# Finding a crystal with the right change in volume per atom among silver-doped crystals

Which of these 13 silver-doped crystals has a change in volume per atom of 1.47 %? We accept anything within 0.10 % and check candidates one by one with MACE-MPA-0 calculations in MACE.

The table below lists the distance to the site's neighbours for each candidate, taken from earlier calculations.

| candidate | crystal structure | defect | mean distance to neighbours (Å) |
|---|---|---|---|
| ZrO2 | P4_2/nmc | Ag-doped, cell of 24 atoms | 2.083 |
| CuSn | NiAs type | Ag-doped, cell of 32 atoms | 2.793 |
| Al8CdCu3 | Cmmm | Ag-doped, cell of 24 atoms | 2.645 |
| Mg3Zn2CdO6 | P3m1 | Ag-doped, cell of 36 atoms | 2.288 |
| HfSiO4 | Cmmm | Ag-doped, cell of 24 atoms | 2.167 |
| CoNi4Si10 | Immm | Ag-doped, cell of 30 atoms | 2.555 |
| Cu2HgSiTe4 | I-42m | Ag-doped, cell of 32 atoms | 2.769 |
| MgZn5O6 | Cm | Ag-doped, cell of 36 atoms | 2.277 |
| Mg2InCuS4 | I-42m | Ag-doped, cell of 32 atoms | 2.552 |
| Mg2ZnS3 | Immm | Ag-doped, cell of 30 atoms | 2.708 |
| Rh | fcc | Ag-doped, cell of 27 atoms | 2.751 |
| Cu2ZnSnSe4 | I-42m | Ag-doped, cell of 32 atoms | 2.619 |
| MnNi4Pd2Pt | P4mm | Ag-doped, cell of 32 atoms | 2.700 |

To choose the next candidate, we lean on earlier results for silver-doped crystals, which show that those with a larger distance to the site's neighbours mostly have a smaller change in volume per atom.

The first candidate is Ag-doped Mg2ZnS3, which gives 2.32 %. The result exceeds the target, so a larger distance to the site's neighbours is needed. Ag-doped CuSn has 2.793 Å and gives 1.55 %. So this crystal is the one we wanted, and we are done.